**Searching among crystals that contain sodium for a prescribed Young's modulus**

This section follows a search among 12 crystals that contain sodium for a Young's modulus of 38.93 GPa, within 7.00 GPa, in which the candidates are calculated one at a time with SevenNet-l3i5 in SevenNet 0.13.0. The formation energy of each candidate is already known from earlier calculations and is listed in the following table.

```
candidate,structure,formation energy (eV/atom)
NaNb2CuO6,R3,-2.090
NaLi2F3,P2_1/m,-2.866
NaLaSi2O6,P4/mmm,-2.650
Na4MnTe2Cl2,I4/mmm,-1.053
NaTi2BiO6,P4/mmm,-2.382
Na3CaBiSe4,P-43m,-0.855
NaCuF2,P4/mmm,-1.818
NaTaP2,R-3m,-0.556
KNaNb2O6,R3,-2.423
NaLiSe2,P6_3/mmc,-0.834
BaNa2CdSb2,Pmc2_1,-0.637
NaAgBi2O6,R3,-0.880
```

Earlier results for crystals that contain sodium show that those with a higher formation energy mostly have a lower Young's modulus. This guides the choice among the candidates.

Taking Na4MnTe2Cl2 as the first candidate, we obtain a Young's modulus of 25.02 GPa. This is too low, so a crystal with a lower formation energy comes next: NaCuF2, whose formation energy is −1.818 eV/atom. It gives 39.29 GPa. The value lies within the tolerance, so this is the crystal the search was meant to find.